**On the strain along [010] under uniaxial stress needed for a given mean nearest-neighbour distance in Zr6CN5 (C2/m)**

At which strain along [010] under uniaxial stress does the mean nearest-neighbour distance of Zr6CN5 (C2/m) reach 2.2812 Å, within 0.0010 Å? Calculations with r2SCAN in VASP 6.6.1 answer this. Runs could be performed at -2, -1, 0, +1 and +2 % and at no other settings.

The search begins at +1 %, which gives 2.2896 Å. Here the value was too high, and stretching a crystal usually moves its atoms apart. The next setting chosen on that basis was 0 %, giving 2.2870 Å. A straight line through the last two runs reaches the target at about -2.2 %. The nearest available setting is -2 %, which gives 2.2785 Å. The last two runs, joined by a straight line, point to about -1.4 %. The closest available setting, -1 %, gives 2.2833 Å. The search therefore ends without a match. Its closest result is 2.2833 Å, obtained with -1 %. The target of 2.2812 Å lies between the results for -2 % and -1 %, and a straight line through them would reach it at roughly -1.4 %.